This search covers 14 crystals that contain tantalum and targets a maximum zone-centre phonon frequency without LO shift of 393.0 cm⁻¹ within 20.0 cm⁻¹. The maximum zone-centre phonon frequency without LO shift is calculated for each candidate in turn, with PET-OMAD-S in UPET.

We start from the volume per atom of the candidates, as found in earlier calculations.

| candidate | volume per atom (Å³) |
|---|---|
| Ta5Nb (Pmm2) | 18.0 |
| TaNbS5 (Pm) | 23.9 |
| TiTa4WC6 (P3m1) | 10.7 |
| TaGe (zinc blende) | 24.1 |
| TaWMo2 (Cmm2) | 15.9 |
| TiTa2VC4 (P2/m) | 10.2 |
| Ta2PC (P6_3/mmc) | 13.3 |
| TaWSi2C4 (P3m1) | 11.9 |
| ScTaGa2 (Pmm2) | 17.7 |
| HfTaVN3 (P3m1) | 10.1 |
| TaS4 (P4/mcc) | 18.1 |
| ZrTa6C7 (Immm) | 11.1 |
| Ta2W2Si3Ge (Pmm2) | 15.3 |
| TaNb4P5 (P-6m2) | 15.5 |

We are guided by a trend from earlier results for crystals that contain tantalum: a larger volume per atom mostly comes with a lower maximum zone-centre phonon frequency without LO shift.

The first candidate is HfTaVN3, with a maximum zone-centre phonon frequency without LO shift of 608.0 cm⁻¹. The value is above the target. The next candidate should have a larger volume per atom. Ta2W2Si3Ge has 15.3 Å³, and it gives 430.1 cm⁻¹. Drawing a straight line through the latest two results gives a volume per atom of about 16.4 Å³. We calculate TaWMo2 (15.9 Å³) and obtain 242.6 cm⁻¹. The value is too low, and TaNb4P5, having a smaller volume per atom of 15.5 Å³, is therefore examined. It gives 392.3 cm⁻¹. This is the crystal we were after, which completes the search.